For Tc (hcp), we searched for the pressure yielding a volume per atom of 13.79 Å³ within 0.04 Å³, with each run calculated at the CHGNet 0.3.0 level in the chgnet package. Runs can be carried out only at 0, 5, 10 and 20 GPa, with no intermediate settings.

Starting at 5 GPa, we obtain 14.34 Å³.

It is known that pressure lowers the volume per atom. As the value reached so far is too high, the search moves to the side this points to, where 20 GPa gives 13.80 Å³. This value is within the tolerance, so the search ends after two runs.